Using HSE06 in the unnamed code, calculate the electron affinity of 8 films with (100) faces that contain selenium one by one until one comes to 3.60 eV within 0.03 eV. Geometries: taken from a prior relaxation with r2SCAN.

From previous calculations, the band gap of each candidate is as follows.

\begin{tabular}{lrrr}
\hline
candidate & crystal structure & film & band gap (eV) \\
\hline
IrSnSe(100) & P2\_1/c & 11.8 Å & 0.507 \\
HfGeSe(100) & P4/nmm & 7.4 Å & 0.173 \\
FeAsSe(100) & P2\_1/c & 10.7 Å & 1.006 \\
Al2CuAsSe2(100) & I-4m2 & 3.9 Å & 1.816 \\
Ga2AgAsSe2(100) & I-4m2 & 4.0 Å & 0.939 \\
In2CuAsSe2(100) & I-4m2 & 8.4 Å & 0.801 \\
BeAg2SnSe4(100) & I-4 & 5.9 Å & 0.385 \\
In2AgAsSe2(100) & I-4m2 & 8.5 Å & 0.513 \\
\hline
\end{tabular}

Guide for the search: among films with (100) faces that contain selenium, the band gap and the electron affinity have mostly moved in opposite directions in earlier results, a larger band gap going with a smaller electron affinity. The first crystal calculated is In2AgAsSe2(100), giving 4.50 eV. That is above the target. Moved to a larger band gap with FeAsSe(100), at 1.006 eV. Result: 4.42 eV. Since the last result is too high, tried Al2CuAsSe2(100) (a larger band gap, 1.816 eV) and got 3.58 eV. This is the crystal sought (target 3.60 eV). Search stopped after three runs.